Among 12 crystals that contain oxygen, a crystal with a volume per atom of 12.0 Å³ within 0.2 Å³ is sought. The volume per atom is calculated for one candidate at a time, with SevenNet-0 in SevenNet. The mean atomic mass is already known for each candidate and is listed below.

| candidate | mean atomic mass (u) |
|---|---|
| Mg5Zn2O7 (C2/m) | 26 |
| BaTi3O6 (P4/mmm) | 38 |
| SiGe2SnO8 (P3) | 35 |
| AlInGeSnO6 (R3) | 43 |
| Ni2CuO4 (spinel) | 35 |
| LaMgScO4 (I4mm) | 39 |
| NbSbO4 (I-4m2) | 46 |
| TaSn2BiO6 (R-3) | 72 |
| Ti2AlCuO6 (P4/mmm) | 28 |
| LaAlO3 (Imma) | 43 |
| ZrGe3O8 (P2/m) | 36 |
| MgZn2GeO4 (P-42m) | 36 |

Among crystals that contain oxygen, a higher mean atomic mass has mostly gone with a larger volume per atom in earlier results. The choice of candidate is guided by this.

The first candidate is Ni2CuO4, with a calculated volume per atom of 10.1 Å³.

A higher mean atomic mass is sought because the last value is too low. The candidate AlInGeSnO6 (43 u) is taken and gives 12.0 Å³.

This result is close enough to 12.0 Å³, and the crystal is taken as the one sought. In total, two runs were made.